**A wanted density of states near the Fermi level among crystals with the rock-salt structure**

Question: which of 8 crystals with the rock-salt structure reaches a density of states near the Fermi level of 0.15 states/eV per atom, within 0.01 states/eV per atom? I answer it one calculation at a time, with rev-vdW-DF2 in Quantum ESPRESSO. The mean nearest-neighbour distance of every candidate is already known from earlier calculations. I list them here.

| candidate | mean nearest-neighbour distance (Å) |
|---|---|
| ZrN | 2.290 |
| SiC | 2.030 |
| GaSe | 2.753 |
| TiN | 2.115 |
| CdO | 2.372 |
| TaC | 2.231 |
| GaTe | 2.937 |
| HfN | 2.262 |

Earlier results for crystals with the rock-salt structure show that those with a larger mean nearest-neighbour distance mostly have a higher density of states near the Fermi level. I use this to choose candidates.

1. The first calculation, for GaSe, gives 0.43 states/eV per atom.
2. That is above the target. Next is SiC, with a smaller mean nearest-neighbour distance of 2.030 Å. Result: 0.15 states/eV per atom.

This crystal meets the target. Done after two runs.